I wanted to find, among 9 films with (10-10) faces, one with an electron affinity of 2.645 eV give or take 0.040 eV. Each candidate was calculated in turn with PBE in GPAW. The table below lists the band gap of every candidate, as known from earlier calculations.

| candidate | crystal structure | film | band gap (eV) |
|---|---|---|---|
| Sc2AlN3(10-10) | P-3m1 | 8.1 Å | 0.8 |
| Si5SnC6(10-10) | P31m | 14.3 Å | 1.7 |
| InSb(10-10) | wurtzite | 4.1 Å | 1.2 |
| Mg3Te2S(10-10) | – | 12 Å, S at the surface | 2.3 |
| PbSnS2(10-10) | R-3m | 6.0 Å | 0.5 |
| AlN(10-10) | P6_3/mmc | 8.6 Å | 1.8 |
| AlIn5N6(10-10) | P31m | 5.3 Å | 0.3 |
| CsInI2(10-10) | P-3m1 | 13.4 Å | 2.5 |
| K2PtF6(10-10) | P-3m1 | 15.3 Å | 2.4 |

For films with (10-10) faces, earlier results show that those with a larger band gap mostly have a smaller electron affinity, so I used that to guide the choice.

The first candidate is InSb(10-10), and its electron affinity comes out as 3.529 eV.

With the value too high, the next candidate is Mg3Te2S(10-10), with a larger band gap (2.3 eV). It yields 3.362 eV.

Since the value is too high, the next choice is CsInI2(10-10), whose band gap is larger at 2.5 eV. The result is 2.659 eV.

So this crystal is the answer, after three runs.